**Picking a crystal from crystals that contain oxygen by its minimum direct gap**

One of 10 crystals that contain oxygen is wanted with a minimum direct gap of 2.99 eV, within 0.20 eV. Candidates are calculated one at a time with M11-L, using VASP. All values refer to crystal structures that were relaxed beforehand with r2SCAN. The following table gives the known mean atomic mass for every candidate.

| candidate | mean atomic mass (u) |
|---|---|
| LaBiO4 (C2/c) | 68.6 |
| MgO (rock salt) | 20.2 |
| KNaNb2O6 (R3m) | 34.4 |
| AlCuO2 (P6_3/mmc) | 30.6 |
| CaO (rock salt) | 28.0 |
| RbKNb2O6 (R3m) | 40.6 |
| CsKNb2O6 (R3m) | 45.4 |
| KLiNb2O6 (R3m) | 32.8 |
| YBiO4 (C2/c) | 60.3 |
| ZrSiO4 (I4_1/amd) | 30.6 |

In earlier calculations on crystals that contain oxygen, a higher mean atomic mass has mostly been accompanied by a smaller minimum direct gap, which gives the search a sensible direction.

The first candidate is AlCuO2, and its minimum direct gap comes out at 3.25 eV. Since the value is above the target, the search moves to a crystal with a higher mean atomic mass, namely KLiNb2O6 (32.8 u), which gives 2.98 eV. That falls inside the tolerance, so this is the crystal the search set out to find.